# Selecting from crystals of space group Pnma on the basis of net spin moment per atom outside the frozen 4f shells

One at a time, 16 crystals of space group Pnma are calculated with PBE+U in VASP 6.6.1 until one shows a net spin moment per atom outside the frozen 4f shells of 1.4 μB, within 0.1 μB.

Values of the volume per atom for all candidates are available from earlier calculations and appear below.

| candidate | volume per atom (Å³) |
|---|---|
| DyNiO3 | 10.9 |
| NdEuCuS3 | 21.8 |
| NdEuMgP3 | 23.6 |
| Gd2DyPt | 28.5 |
| Eu2TbOs | 30.9 |
| EuDyOsB2 | 19.4 |
| NdNiO3 | 11.6 |
| HoNiO3 | 10.9 |
| EuHoReB2 | 19.5 |
| NdCoO3 | 11.9 |
| TbMnO3 | 11.8 |
| SmGdSe3 | 25.9 |
| PrGdIn | 31.1 |
| NdEuTbO4 | 15.5 |
| PrGd2Ru | 28.5 |
| DyCrO3 | 11.4 |

Earlier results for crystals of space group Pnma show that those with a larger volume per atom mostly have a larger net spin moment per atom outside the frozen 4f shells, which guides the choice among these candidates.

The search starts with TbMnO3, which gives 0.8 μB. With the result below the target, NdCoO3 is chosen for its larger volume per atom of 11.9 Å³. It gives 0.0 μB. Contrary to the rule of thumb, NdCoO3 moved the result away from the target. The volume per atom therefore does not decide everything, and the search continues. Next, because the value is too low, comes EuDyOsB2, whose volume per atom of 19.4 Å³ is larger. Its result is 0.0 μB. Since the result is too low, the next candidate has a larger volume per atom. This is SmGdSe3, at 25.9 Å³, and it gives 1.4 μB. The crystal thus meets the target within the tolerance, and the search ended.